# Volume per atom of SnPbTeSe (P2_1/m) and the biaxial strain in the (100) plane required for a given value

Calculations with PET-OMAD-S in UPET are carried out at several values of the biaxial strain in the (100) plane until the volume per atom of SnPbTeSe (P2_1/m) lies within 0.1 Å³ of 29.4 Å³. Results can be obtained at -2.4, -1.2, 0, +1.2 and +2.4 % and at no other setting.

The search begins at 0 %, which gives 29.8 Å³.

The last value was too high, and stretching a crystal usually gives it more volume. Accordingly, -2.4 % is tried next and yields 28.9 Å³.

Linear estimation from the last two runs suggests -1.1 %. Taking the nearest available setting, -1.2 %, one obtains 29.3 Å³.

That result lies within the tolerance, and the search is complete.